# Setting the mean nearest-neighbour distance of SiPbP2 (P3m1) by adjusting the pressure

The question is at which pressure the mean nearest-neighbour distance of SiPbP2 (P3m1) reaches 2.3180 Å, within 0.0030 Å. I answered it with calculations using r2SCAN+rVV10 in VASP 6.6.1. As for the grid, it covers 0, 2, 4 and 8 GPa and nothing in between, since no other settings could be run.

I began at 0 GPa and got 2.3467 Å. The value so far is too high. Since pressure usually brings the atoms closer together, the next setting to try is 2 GPa, which gave 2.3307 Å. Drawing a straight line through the last two points puts the target near 3.6 GPa. At 4 GPa, the closest setting available, the result is 2.3166 Å. With that, the target is met within tolerance and no further runs are needed.

Below is each run mentioned above, listed in the order it was made.

\begin{tabular}{lr}
\hline
pressure (GPa) & mean nearest-neighbour distance (Å) \\
\hline
0 & 2.3467 \\
2 & 2.3307 \\
4 & 2.3166 \\
\hline
\end{tabular}